# Control of film height in ZrPtTeSe3 (single layer) by biaxial strain in its plane

The task is to determine the biaxial strain in its plane at which the film height of ZrPtTeSe3 (single layer) reaches 3.502 Å, within 0.007 Å. This is addressed by calculations with PBEsol in GPAW. Only the following settings can be evaluated: -2, -1, 0, +1 and +2 %.

The starting point is +1 %. The result there is 3.471 Å. The value is too low, and one run alone does not indicate the direction of change. A second run at -1 % gives 3.542 Å. From a straight line through the previous two points, the target should be reached at roughly +0.1 %. The next run, at 0 %, gives 3.507 Å. This is within the tolerance of the target, and the search ends.